Here's a search for the biaxial strain in the (001) plane at which Al2CdTe2Se2 (C2) has a mean nearest-neighbour distance of 2.5213 Å (tolerance 0.0020 Å). All runs are PBEsol, done in VASP 6.6.1. Runs are limited to -3, -1.5, 0, +1.5 and +3 %, and no other settings are available.

At 0 %, the first calculation comes out at 2.5129 Å.

As the value is too low and stretching a crystal usually moves its atoms apart, the search shifts to +3 %. That run gave 2.5306 Å.

A straight line through the last two runs hits the target at about +1.4 %. The nearest setting available is +1.5 %, which gives 2.5224 Å.

This one is inside the tolerance, which ends the search.

Here is the complete set of runs in the order they were made:

<table>
<tr><th>strain (%)</th><th>mean nearest-neighbour distance (Å)</th></tr>
<tr><td>0</td><td>2.5129</td></tr>
<tr><td>3</td><td>2.5306</td></tr>
<tr><td>1.5</td><td>2.5224</td></tr>
</table>